Among 8 crystals of space group F-43m that contain gold, one with a minimum optical phonon frequency of 113.58 cm⁻¹, within 2.00 cm⁻¹, was sought. Candidates were calculated one after another with PET-OMat-S, using UPET. Values of mean nearest-neighbour distance from earlier calculations were available for all candidates and are given below.

```
candidate  mean nearest-neighbour distance (Å)
LiInCuAu                                 2.746
LiAlCuAu                                 2.638
YMgInAu                                  3.074
LiInAuSn                                 3.014
LiAgAuSn                                 2.885
ScZrGaAu                                 2.948
LiGaCuAu                                 2.659
LiTlCuAu                                 2.797
```

Among crystals of space group F-43m that contain gold, a larger mean nearest-neighbour distance had mostly gone with a lower minimum optical phonon frequency in earlier results. The choice was guided by this. For the first candidate, YMgInAu, the result was 58.50 cm⁻¹. To raise the value, LiInCuAu was calculated next, its mean nearest-neighbour distance being 2.746 Å and thus smaller. The result was 89.34 cm⁻¹. The value lay below the target, so LiAlCuAu, with a smaller mean nearest-neighbour distance (2.638 Å), followed. It gave 135.08 cm⁻¹. Drawing a straight line through the previous two results pointed to a mean nearest-neighbour distance of about 2.689 Å. Among those left, LiGaCuAu (2.659 Å) was closest. Its result was 101.36 cm⁻¹. After four runs, the search ended without a match. The results so far and the rule that guided the search placed the mean nearest-neighbour distance of the wanted crystal between 2.638 Å and 2.659 Å, but none of the untried candidates fell in that range. The closest result was that of LiGaCuAu, at 101.36 cm⁻¹.